# Screening crystals of space group Cc for a target band gap

Among 10 crystals of space group Cc, we look for one whose band gap equals 2.36 eV, within 0.20 eV, calculating one candidate after another with LAK in VASP. The crystal structures come from a prior relaxation with r2SCAN.

The mean atomic mass of each candidate is already known and appears in the table below.

| candidate | mean atomic mass (u) |
|---|---|
| AlIn3As4 | 84 |
| Si5GeN8 | 23 |
| ZnSnSbP | 84 |
| TiSeS | 53 |
| NbVO5 | 32 |
| SiGeSnS6 | 46 |
| HfSi3Ge2N8 | 37 |
| Nb3AsP2 | 69 |
| SiO2 | 20 |
| AgHgAsS3 | 80 |

The choice follows a trend in earlier results for crystals of space group Cc: where the mean atomic mass is higher, the band gap is mostly smaller. We start with TiSeS, which gives 1.52 eV. To bring the result up toward the target, we choose a lower mean atomic mass: SiGeSnS6 with 46 u, giving 2.46 eV. This meets the target of 2.36 eV, and the search stops after two runs.